In this example we had 10 crystals of four elements and wanted to find one with a mean nearest-neighbour distance of 1.97 Å, within 0.03 Å. We calculated the mean nearest-neighbour distance with r2SCAN in the unnamed code, one candidate at a time.

For every candidate, the mean atomic mass was known in advance. It is given in the table below.

| candidate | structure | mean atomic mass (u) |
|---|---|---|
| AlGa2In2N5 | I-4m2 | 46.61 |
| In3SbAsP | Imm2 | 95.35 |
| Mg2CdHg3O6 | C2/m | 71.57 |
| Zr2TiNbN4 | P-6m2 | 47.41 |
| Ni6Ir2Si3Ge | Pm | 74.46 |
| CdAu2SiTe4 | I-42m | 130.60 |
| BaZnGaPt | R3m | 116.88 |
| CaCdBi4O12 | Pm | 65.58 |
| ZrHf2SnS8 | I-42m | 68.62 |
| Cd4HgTe4Se | Imm2 | 123.96 |

We used a trend seen in earlier results for crystals of four elements: those with a higher mean atomic mass mostly had a larger mean nearest-neighbour distance. This guided which candidate we picked. As the first candidate we took CaCdBi4O12. The result was 2.12 Å. This was too high, so next we chose a crystal with a lower mean atomic mass: Zr2TiNbN4, whose mean atomic mass is 47.41 u. It gave 2.20 Å. The result for Zr2TiNbN4 moved away from the target, against the rule of thumb. So the mean atomic mass was not all that mattered. We continued the search. We were above the target. Following the rule of thumb, we tried AlGa2In2N5, whose mean atomic mass of 46.61 u is lower. The result was 1.98 Å. Its result fell within the tolerance of the target, and we ended the search after three runs.